We determine, with r2SCAN calculations in the unnamed plane-wave code, the strain along [001] under uniaxial stress that brings the minimum optical phonon frequency of Li2O (antifluorite) to 429 cm⁻¹ within 2 cm⁻¹. The available settings are limited to 0, +1.5, +3 and +4.5 %.

The first run, at 0 %, gives 460 cm⁻¹. With the extreme setting already giving too high a value, only settings in one direction are left to test. Next is +1.5 %, with a result of 448 cm⁻¹. Drawing a straight line through the last two results gives about +3.9 % for the target. We use +4.5 %, the nearest available setting, and obtain 425 cm⁻¹. The runs at +1.5 % and +4.5 % lie on either side of the target. At +3 %, between them, the value is 437 cm⁻¹. None of the available settings gives a result within the tolerance. The target 429 cm⁻¹ lies between the results of the neighbours +3 % and +4.5 %. The closer one is +4.5 %, at 425 cm⁻¹. A linear estimate places the target at about +4.0 %.